### Finding the share of Zn replaced by Co that gives MgZn3Cd2O6 (Cm) a chosen lattice parameter c

The aim here is to find the share of Zn replaced by Co at which the lattice parameter c of MgZn3Cd2O6 (Cm) reaches 8.117 Å, to within 0.003 Å. This was done with calculations using PET-OMat-S in UPET. In practice, runs were possible at the following settings and no others: 0, 33.3, 66.7 and 100 %.

Starting at 0 % gives a value of 8.159 Å.
The first run used the setting at one end of the available range, and the value it gave was too high. This meant that only the settings on one side of it were left to try, so the next run used 33.3 %, which gave 8.129 Å.
Moving in the same direction but further, to 100 %, gives 8.093 Å.
The last two runs, joined by a straight line, point to about 56 %. At 66.7 %, the closest setting to that, the value is 8.119 Å.
This is within the tolerance, so the search ended here.